**Share of As replaced by Sb needed to reach a target lattice parameter a in BaPd2As2 (P4/mmm)**

We look for the share of As replaced by Sb at which the lattice parameter a of BaPd2As2 (P4/mmm) equals 4.3426 Å, allowing a tolerance of 0.0020 Å. The answer comes from calculations with PBEsol in VASP 6.6.1. The runs were limited to 0, 8.33, 12.5 and 25 %, and any answer has to be chosen from among these settings.

At 0 %, the starting point, the result is 4.3281 Å. Run one used an extreme setting and fell short of the target. With only one direction left to try, 8.33 % came next and gave 4.3434 Å. Since this lies within the tolerance, the search is finished. If one interpolates between the calculated points, 4.3426 Å itself would be reached near 7.89 %.